The search covers 10 films that contain fluorine and seeks an ionisation energy of 9.577 eV, within 0.100 eV, using LDA in GPAW 26.7.0 for one candidate after another.

The table below lists the mean nearest-neighbour distance for each candidate, taken from earlier calculations.

```
candidate	crystal structure	film	mean nearest-neighbour distance (Å)
NaF(001)	rock salt	6.8 Å	2.2531
RbAgF2(001)	–	11 Å, Ag at the surface	2.3998
ZnCdPF(11-20)	P-6m2	8.1 Å	2.2748
RbGaF4(100)	I-4m2	14.8 Å	1.9622
MgZnF4(100)	Cmmm	6.5 Å	1.9217
NaBiF4(11-20)	R-3m	8.0 Å	2.2063
BaCuTeF(100)	P4/nmm	4.3 Å	2.5227
SnF2(111)	fluorite	16.7 Å	2.3187
LuOF(0001)	R-3m	12.4 Å	2.2204
SrF2(110)	fluorite	6.0 Å	2.3983
```

The search relies on a trend from earlier results for films that contain fluorine: where the mean nearest-neighbour distance is larger, the ionisation energy is mostly lower. NaBiF4(11-20) comes first and gives 6.517 eV. That is too low, so the next candidate has a smaller mean nearest-neighbour distance: MgZnF4(100), with a mean nearest-neighbour distance of 1.9217 Å. It gives 9.509 eV. This crystal meets the target of 9.577 eV, so no further candidate follows.